At which share of Al replaced by Ga does the band gap of Al2O3 (C2/m) reach 2.22 eV, within 0.10 eV? PBEsol calculations in Quantum ESPRESSO answer this. You can run the calculation at 0, 25, 50, 75 and 100 %, but at no other setting.

The first run, at 0 %, gives 4.54 eV. The first run used an end setting of the range and its result was too high, so only settings on one side remain. The next is 50 %, which gives 3.16 eV. A straight line through the last two results points to roughly 84 %. We take 75 %, the nearest setting available, and get 2.66 eV. A straight line through the last two runs reaches the target near 97 %. The nearest available setting is 100 %, which gives 2.23 eV. That meets the target 2.22 eV within the tolerance. Search complete after four runs.